# Finding the biaxial strain in the (10-10) plane that gives Ga7As2P5 (R3m) a chosen density

The aim is to find the biaxial strain in the (10-10) plane that gives Ga7As2P5 (R3m) a density of 3.94 g/cm³, to within 0.01 g/cm³. Runs with GFN1-xTB in tblite 0.8.0 settle the question. Runs are available only at the following settings: -1.5, 0, +1.5 and +3 %.

Starting at 0 %, the calculation gives 4.11 g/cm³.

So far the result is too high. It is known that stretching a crystal usually lowers its density, which points the search toward +3 %. That run gives 3.94 g/cm³. This is close enough to 3.94 g/cm³, so no further runs are needed.